Aim: to find the strain along the line at right angles to a shortest lattice vector under uniaxial stress at which the band gap of W3MoS8 (single layer) reaches 2.060 eV, within 0.020 eV. Method: GFN1-xTB calculations in tblite. Only the settings -2, -1, 0, +1 and +2 % are available for the calculations.

Run 1, at 0 %, gives 1.942 eV. The result lies below the target. A single run cannot indicate the direction of change, so a second is made at +1 %, returning 1.845 eV. A straight line through the last two runs reaches the target at about -1.2 %. The nearest available setting is -1 %, which gives 2.009 eV. The last two runs, joined by a straight line, place the target at about -1.6 %. At -2 %, the nearest setting available, the result is 2.068 eV. That lies within the tolerance, and no further runs are needed.

The following table lists the runs in full, in the order in which they were done.

| strain (%) | band gap (eV) |
|---|---|
| 0 | 1.942 |
| 1 | 1.845 |
| -1 | 2.009 |
| -2 | 2.068 |